At which pressure does the change in volume per atom of La2NiSnO6 (P4/mmm) reach -5.055 %, within 0.300 %? Runs with PBEsol in VASP 6.6.1 answer this. The available settings are 3, 6, 9 and 12 GPa. No other setting can be run.

The search begins at 3 GPa, with a result of -1.645 %.

The opening run, at the extreme setting, gave a value above the target. That leaves settings on a single side, and 9 GPa came next, with a result of -4.559 %.

The step helped but fell short. Further on, at 12 GPa, the result is -5.874 %.

The search ends without a match. The target of -5.055 % lies between the results for 9 GPa and 12 GPa, which are adjacent settings, yet both miss the tolerance. Of the two, 9 GPa comes closest with -4.559 %. Linear interpolation puts the target near 10.1 GPa.

The following table gathers these runs in the order in which they were made.

| pressure (GPa) | change in volume (%) |
|---|---|
| 3 | -1.645 |
| 9 | -4.559 |
| 12 | -5.874 |